A survey of crystals that contain sulfur for a chosen Debye temperature

The aim is to identify one of 13 crystals that contain sulfur with a Debye temperature of 147.1 K, accurate to 9.0 K, and PET-OMAD-S calculations in UPET are carried out candidate by candidate.

Listed below is the known mean atomic mass of each candidate crystal.

```
candidate    structure  mean atomic mass (u)
Zn2Pb6Se5S3         Pm                   117
SnPb6S7            R-3                   113
Hg4SeS3          P-43m                   122
MgS           wurtzite                    28
BeSO4              I-4                    18
Nb3Cu2TeS6        Amm2                    60
Mg2Zn3SeS4         R3m                    45
BaZrS3            Pnma                    65
GaInTeS         Pmn2_1                    86
CsK5S6            Amm2                    43
Hg4TeS3          P-43m                   128
Ti5Se2S2          C2/m                    51
BaSr3S4          Pm-3m                    66
```

Since earlier results for crystals that contain sulfur show that those with a higher mean atomic mass mostly have a lower Debye temperature, the mean atomic mass of each candidate offered a guide to where its Debye temperature would lie.

The first calculation, for BeSO4, returns 547.5 K. The value lies above the target, which points to a candidate whose mean atomic mass is higher. For Hg4TeS3, with 128 u, the result is 149.6 K. This crystal is therefore the one that was sought, and the search ended there.